### Finding the biaxial strain in the (001) plane at which ZrNi4As2 (P4_2/mnm) attains a target density

To find the biaxial strain in the (001) plane that gives ZrNi4As2 (P4_2/mnm) a density of 8.610 g/cm³ within 0.020 g/cm³, I ran a series of PBEsol calculations with VASP 6.6.1. Only a fixed set of settings could be run, namely -2, -1, 0, +1 and +2 %.

I began at -2 %, which gave 8.873 g/cm³. It is known that stretching a crystal usually lowers its density. Because the current value was too high, this pointed to -1 % as the next setting, and the run there gave 8.781 g/cm³. The last two runs, joined by a straight line, point to about +0.9 %. I therefore calculated at +1 % and obtained 8.610 g/cm³. This falls within the tolerance, and the search was complete.